Using GPAW 26.7.0 with HSE06@PBE, we searched for the shear strain between [001] and [110] that brought the band gap of MgO (rock salt) to 6.398 eV, within a tolerance of 0.009 eV. Structural relaxation had been performed beforehand with PBEsol. Only the settings 0, +1.12, +2.25 and +3.38 % were available for the calculations.

The search began at +3.38 %, which gave 6.334 eV. With the first result too low at an end of the available range, all remaining candidates lay on a single side. +2.25 % was tried next and gave 6.380 eV. The previous step moved toward the target without reaching it. A run further along, at +1.12 %, yielded 6.425 eV. No setting satisfied the tolerance. The target of 6.398 eV fell between the results for +1.12 % and +2.25 %, which are neighbours among the available settings. +2.25 % gave the nearest value, 6.380 eV. A straight-line interpolation between the two results reached the target at about +1.8 %.